Aim: the biaxial strain in the (0001) plane that brings the Fermi velocity of Co (hcp) to 3.330 ×10⁵ m/s, within 0.004 ×10⁵ m/s. Method: PBE in VASP 6.6.1. The set of settings I can compute is fixed to -0.8, 0, +0.8 and +1.6 %, and no other setting can be checked.

At 0 %, the first calculation yields 3.359 ×10⁵ m/s. This is too high. With only one run, I cannot tell which way to go, so I try -0.8 % next. It gives 3.383 ×10⁵ m/s. Drawing a straight line through the last two runs puts the target at roughly +0.97 %. I take +0.8 %, the nearest available, and get 3.330 ×10⁵ m/s. The result lies within the tolerance. I end the search after three runs.